We look for a minimum direct gap of 1.582 eV, within 0.080 eV, among 9 crystals of three elements. Each candidate is calculated in turn with HSE06 in VASP. All structures used here come from an earlier relaxation with r2SCAN. Each candidate's mean atomic mass is known beforehand:

```
candidate	structure	mean atomic mass (u)
ZnCd2S3	P3m1	64.4
Zn8Te7Se	Pmm2	93.5
AlGa5Sb6	P3m1	92.2
CaCdO2	P4/mmm	46.1
Ca2AuSb	Heusler	99.7
Zn3SeS2	Imm2	56.5
ZrSO	P4/nmm	46.4
HfNiO3	R3c	57.0
Pb3TeSe2	P-3m1	151.2
```

For crystals of three elements, earlier results suggest that mean atomic mass and minimum direct gap move in opposite directions: a higher mean atomic mass usually means a smaller minimum direct gap. This is how the candidates are chosen.

Candidate 1 is Zn3SeS2. The calculation gives 2.964 eV. That is above the target, so the next candidate has a higher mean atomic mass: AlGa5Sb6, at 92.2 u. It gives 0.882 eV. Too low, so a lower mean atomic mass is wanted next. ZnCd2S3, with 64.4 u, gives 2.316 eV. No crystal was found. Over three runs, the results narrowed the expected mean atomic mass to the range from 64.4 u to 92.2 u, and the rule used for the search points to the same range. None of the remaining candidates has a mean atomic mass there. AlGa5Sb6 came closest, with 0.882 eV.